## Finding the strain along [100] under uniaxial stress that gives Pd3PtSi2Ge2 (Pm) a chosen mean nearest-neighbour distance

In this search, the setting that changes is the strain along [100] under uniaxial stress, and the goal is a mean nearest-neighbour distance of 2.4543 Å for Pd3PtSi2Ge2 (Pm), within 0.0004 Å. All runs use PBEsol in VASP. Only the following settings can be computed: -0.5, 0, +0.5 and +1 %.

The search opens at +1 %, with a result of 2.4598 Å. It is known that stretching a crystal usually moves its atoms apart. Because the result obtained so far is too high, the next run uses +0.5 %, and it yields 2.4569 Å. The last two points, joined by a straight line, suggest about +0.05 %. So the next run is at 0 %, the nearest setting, with a result of 2.4541 Å. With this, the target of 2.4543 Å is met within the tolerance, and no further runs are needed.

For reference, all the runs mentioned so far are collected here in the order they were made.

| strain (%) | mean nearest-neighbour distance (Å) |
|---|---|
| 1 | 2.4598 |
| 0.5 | 2.4569 |
| 0 | 2.4541 |